Matching a wanted elastic constant C13 among crystals of space group P3m1

We have 9 crystals of space group P3m1 and want one with an elastic constant C13 of 31.31 GPa, give or take 7.00 GPa. Each candidate gets its own SevenNet-l3i5 calculation in SevenNet. From earlier calculations, the mean nearest-neighbour distance of each candidate is known. The values are as follows.

\begin{tabular}{lr}
\hline
candidate & mean nearest-neighbour distance (Å) \\
\hline
Ti2Nb3VN6 & 2.1401 \\
Zr3WMo2N6 & 2.2269 \\
AlCo2Ag2Bi & 2.5306 \\
Ga2InSbAs2 & 2.5582 \\
Ta2VCN2 & 2.1661 \\
Zr2HfPb3O9 & 2.1307 \\
Co2Ni2GeSn & 2.4302 \\
Ti3Al2Mo3C4 & 2.2165 \\
Cd2HgSeS2 & 2.5933 \\
\hline
\end{tabular}

The search draws on a trend in earlier results for crystals of space group P3m1. Those with a larger mean nearest-neighbour distance mostly show a lower elastic constant C13. The search starts with Ti3Al2Mo3C4. Its elastic constant C13 is 141.78 GPa. That is too high, so we pick a crystal with a larger mean nearest-neighbour distance: AlCo2Ag2Bi, with 2.5306 Å. It gives 53.47 GPa. To bring the value down, we try Cd2HgSeS2, with a mean nearest-neighbour distance of 2.5933 Å, which is larger. It returns 35.71 GPa. With that, the search finds its crystal and ends.